# Dependence of the volume per atom of Si2GeO6 (C222) on biaxial strain in the (010) plane

The question addressed here is at which biaxial strain in the (010) plane the volume per atom of Si2GeO6 (C222) comes to 14.572 Å³ within 0.020 Å³. Calculations with PET-OMAD-S in UPET provide the answer. Calculations are available only at the settings -1.6, -0.8, 0, +0.8 and +1.6 %.

A first calculation at 0 % yields 14.665 Å³. Physical reasoning fixes the next step. The present value is too high, and stretching a crystal usually gives it more volume, so the search continues with -1.6 %, giving 14.468 Å³.

A linear estimate from the last two results places the target near -0.76 %. The closest setting available, -0.8 %, yields 14.566 Å³. With the result inside the tolerance, the search is complete after three runs.